The task is to find which of 13 crystals of the NiAs type has a Debye temperature of 947.5 K, within 30.0 K. The Debye temperature is calculated one candidate at a time with PET-OMat-S in UPET.

Earlier calculations give the mean nearest-neighbour distance for every candidate, listed here:

```json
[
  {"candidate": "NbP", "mean nearest-neighbour distance (Å)": 2.55},
  {"candidate": "PdPb", "mean nearest-neighbour distance (Å)": 2.86},
  {"candidate": "HfSe", "mean nearest-neighbour distance (Å)": 2.74},
  {"candidate": "ScTe", "mean nearest-neighbour distance (Å)": 2.96},
  {"candidate": "CoRh", "mean nearest-neighbour distance (Å)": 2.59},
  {"candidate": "SiC", "mean nearest-neighbour distance (Å)": 2.04},
  {"candidate": "ScSe", "mean nearest-neighbour distance (Å)": 2.76},
  {"candidate": "PtBi", "mean nearest-neighbour distance (Å)": 2.85},
  {"candidate": "TiAs", "mean nearest-neighbour distance (Å)": 2.61},
  {"candidate": "AuSi", "mean nearest-neighbour distance (Å)": 2.65},
  {"candidate": "MoC", "mean nearest-neighbour distance (Å)": 2.21},
  {"candidate": "AuBi", "mean nearest-neighbour distance (Å)": 2.93},
  {"candidate": "NiGe", "mean nearest-neighbour distance (Å)": 2.44}
]
```

Among crystals of the NiAs type, a larger mean nearest-neighbour distance has mostly gone with a lower Debye temperature in earlier results. I used that to guide the choice.

The first candidate is PtBi, and its Debye temperature comes out at 171.1 K. This is less than the target, which points toward a smaller mean nearest-neighbour distance. SiC, with 2.04 Å, gives 961.2 K. That is close enough to 947.5 K, so the search stops with this crystal.